### Selecting crystals that contain oxygen by their mean nearest-neighbour distance

We sought the crystal among 13 crystals that contain oxygen whose mean nearest-neighbour distance is 2.037 Å, within 0.020 Å. The mean nearest-neighbour distance was calculated for one candidate at a time with PBE in SIESTA. The candidates and their known mean atomic mass are listed below.

| candidate | structure | mean atomic mass (u) |
|---|---|---|
| Li2MoO4 | spinel | 24.8 |
| TaVO5 | Pm | 44.6 |
| Al2O3 | R-3c | 20.4 |
| Ti3VO6 | R3 | 29.1 |
| ZrHfGe2O6 | P4/mmm | 51.1 |
| TaPb2BiO6 | Amm2 | 90.0 |
| FeAgSeO | R3m | 64.7 |
| HfSi2SnO8 | Cmmm | 40.1 |
| Ti2SnO6 | C222 | 34.5 |
| CdFeO2 | Pmmm | 50.1 |
| CsLiMoO4 | Cm | 42.8 |
| GeSn3O8 | Cmmm | 46.4 |
| MgZnCdO3 | P3m1 | 41.7 |

Among crystals that contain oxygen, a higher mean atomic mass mostly goes with a larger mean nearest-neighbour distance, according to earlier results. We use this to guide the search.

1. The first candidate was Ti3VO6, with a mean nearest-neighbour distance of 1.992 Å.
2. To raise the result, the next candidate needed a higher mean atomic mass. HfSi2SnO8, with 40.1 u, gave 1.866 Å.
3. Contrary to the rule of thumb, HfSi2SnO8 moved the result away from the target. Factors other than the mean atomic mass must also play a part. With the result below the target, we turned to ZrHfGe2O6, whose mean atomic mass of 51.1 u is higher. It yielded 2.226 Å.
4. From the last two results, a linear estimate puts the target at a mean atomic mass of roughly 45.3 u. Among those left, TaVO5 is nearest with 44.6 u. It yielded 1.826 Å.
5. A linear estimate based on the last two results points to a mean atomic mass of about 48.0 u. The next candidate was therefore GeSn3O8, at 46.4 u, which gave 2.018 Å.

It is therefore the crystal that was looked for. The search required five runs.